For LiF (rock salt) I wanted the biaxial strain in the (001) plane at which the band gap reaches 13.592 eV, within 0.030 eV. I searched for it with G0W0@PBE calculations in ABINIT. I took the crystal structures as relaxed with PBEsol and did not relax them again. The available settings are -1.6, -0.8, 0, +0.8 and +1.6 %. No runs are possible between or beyond these values.

The search began at -1.6 %, with a result of 13.832 eV. Starting from the extreme setting gave a result above the target, so there was only one direction left to go. I moved to 0 %, and the result was 13.664 eV. A linear estimate from the last two runs points to about +0.69 %. I used +0.8 %, the closest available setting, and it gave 13.538 eV. This search ended without a match. 0 % and +0.8 % are next to each other among the available settings, and their results enclose 13.592 eV, yet both fall outside the tolerance. I record +0.8 % as the closest, with 13.538 eV. Interpolating linearly between them puts the target at about +0.46 %.